Which of the crystals of space group P-3m1 that contain silver has the wanted density of states near the Fermi level

The task: among 11 crystals of space group P-3m1 that contain silver, find one with a density of states near the Fermi level of 0.33 states/eV per atom, give or take 0.01 states/eV per atom. Each candidate is calculated separately with PBE, using Quantum ESPRESSO 7.5. We start from the mean nearest-neighbour distance of the candidates, which earlier calculations provide:

<table>
<tr><th>candidate</th><th>mean nearest-neighbour distance (Å)</th></tr>
<tr><td>Co3Ni2Ag</td><td>2.490</td></tr>
<tr><td>LiAgSn2</td><td>2.777</td></tr>
<tr><td>MgAg2SiO4</td><td>1.975</td></tr>
<tr><td>Ag2Sn3</td><td>2.920</td></tr>
<tr><td>In3Ag2</td><td>2.922</td></tr>
<tr><td>LiAg2</td><td>2.774</td></tr>
<tr><td>In2Ag</td><td>2.943</td></tr>
<tr><td>NiCu2Ag</td><td>2.547</td></tr>
<tr><td>CoAg</td><td>2.565</td></tr>
<tr><td>InAg2Au</td><td>2.916</td></tr>
<tr><td>KIn2AgSe2</td><td>2.925</td></tr>
</table>

To choose the next candidate, we use a trend from earlier results for crystals of space group P-3m1 that contain silver: where the mean nearest-neighbour distance is larger, the density of states near the Fermi level is mostly lower.

As a first try we take MgAg2SiO4. The calculated density of states near the Fermi level is 0.42 states/eV per atom. Since the result exceeds the target, the next candidate has a larger mean nearest-neighbour distance. This is Co3Ni2Ag (2.490 Å), which gives 1.16 states/eV per atom. Contrary to what we expected, Co3Ni2Ag is further from the target. Clearly, more than the mean nearest-neighbour distance matters. Since the result exceeds the target, the next candidate has a larger mean nearest-neighbour distance. This is In2Ag (2.943 Å), which gives 0.33 states/eV per atom. This crystal fits the target, and the search is done.